Among 12 crystals of space group P4/nmm, we seek one with a formation energy of -3.07 eV/atom within 0.09 eV/atom. The calculations use PBEsol as implemented in VASP, one candidate at a time.

Each candidate is listed with its known mean atomic mass.

```
candidate  mean atomic mass (u)
KSrHfBiO6                    61
SnPbTeSe                    133
TaVGe                       102
CaBrF                        46
BaMnAsF                      72
CeCrAsS                      75
AgMo                        102
SrCdAsF                      73
ZrCoGe2                      74
Zr2CN                        52
PbClF                        87
LaTeF                        95
```

Previous results on crystals of space group P4/nmm indicate that the formation energy is mostly higher where the mean atomic mass is higher. The search relies on this trend. We compute KSrHfBiO6 first and obtain -2.32 eV/atom. This exceeds the target. The next candidate has a lower mean atomic mass. We choose CaBrF, with 46 u, which yields -3.10 eV/atom. With this result inside the tolerance, the search identifies this crystal and stops.